At which biaxial strain in the (001) plane does the maximum zone-centre phonon frequency without LO shift of SiGeO4 (Cmmm) reach 833.2 cm⁻¹, within 3.0 cm⁻¹? We answer this with PBEsol calculations in VASP 6.6.1. Runs are only possible at the following settings: -1, 0, +1 and +2 %.

Our first run is at 0 % and gives 871.5 cm⁻¹. The value is above the target. One run alone cannot tell us the direction, so we try +2 % next and obtain 834.9 cm⁻¹. This meets the tolerance, and the search ends here, having taken two runs in total.